# Dependence of the band gap of Al4SeC2S (I-4) on the shear strain between [100] and [001]

Calculations with r2SCAN, performed in the unnamed plane-wave code, are used to find the shear strain between [100] and [001] at which Al4SeC2S (I-4) has a band gap of 1.84 eV, allowing a deviation of 0.01 eV. Calculations are available only at the settings 0, +1.8, +3.6 and +5.4 %.

The initial run is made at 0 % and gives 1.87 eV. First run: extreme setting, value too high. Only the settings on one side remain, so +1.8 % comes next. Result: 1.84 eV. This meets the target of 1.84 eV within the tolerance, and the search concludes after two runs.